### Locating a crystal with a specified formation energy among crystals that contain niobium

Calculations with vdW-DF-cx in SIESTA were made, one candidate at a time, to find which of 13 crystals that contain niobium reached a formation energy of -2.0094 eV/atom, within 0.1000 eV/atom.

The mean atomic mass of each candidate was already known and is listed in the following table.

```
candidate            mean atomic mass (u)
TaNbO5 (P2_1/m)                      50.6
NbCo6Si2Ge4 (P-6m2)                  61.0
TaNbN2 (P-6m2)                       75.5
TaNbN2 (P4/mmm)                      75.5
ZrNbPb2O6 (I4mm)                     69.5
Ti2NbN3 (Immm)                       38.4
NbWTe3S (P3m1)                      115.3
NbPt2S6 (C2/m)                       75.0
BaCaNb2O6 (Fm-3m)                    45.9
Sr2TiNbO6 (P4/mmm)                   41.2
NbCr2N3 (Immm)                       39.8
Hf3NbN4 (R-3m)                       85.6
NbPt2Te6 (C2/m)                     138.7
```

In selecting candidates, I relied on the trend found earlier for crystals that contain niobium: those with a higher mean atomic mass mostly showed a higher formation energy. The search began with TaNbN2 (P4/mmm), which gave -1.3369 eV/atom. The value exceeded the target, and NbCo6Si2Ge4, whose mean atomic mass of 61.0 u was lower, was calculated next. It gave -0.3705 eV/atom. With NbCo6Si2Ge4, the value moved further from the target, against expectation. This indicated that other factors besides the mean atomic mass played a part, and the search continued. As the result lay above the target, Ti2NbN3 was taken next for its lower mean atomic mass of 38.4 u, and it gave -1.9563 eV/atom. This crystal met the target within the tolerance, which concluded the search after three runs.